Using Quantum ESPRESSO 7.5 with rVV10, we calculate the minimum direct gap of 9 crystals of three elements one at a time, until one reaches 2.2 eV within 0.1 eV. The structures had been relaxed beforehand with PBEsol.

Each candidate's mean atomic mass is known beforehand and given below.

| candidate | structure | mean atomic mass (u) |
|---|---|---|
| Ge2Pb3Te5 | R-3m | 140.5 |
| AlGa3O6 | Cm | 33.2 |
| Cd2As2O7 | C2/m | 44.2 |
| SiGeO4 | P2_1 | 27.5 |
| LiSrH3 | cubic perovskite | 19.5 |
| GaIn2P3 | I-4m2 | 65.4 |
| NaSbO3 | R-3 | 38.5 |
| CsLaTe2 | R-3m | 131.8 |
| ScIn3O6 | R3 | 48.5 |

The choice is guided by earlier results for crystals of three elements: where the mean atomic mass is higher, the minimum direct gap is mostly smaller.

The first candidate is CsLaTe2, with a minimum direct gap of 1.8 eV. Too low. Moving to a lower mean atomic mass, we try ScIn3O6 (48.5 u) and get 2.2 eV. With this result, the crystal that was looked for is found after two runs.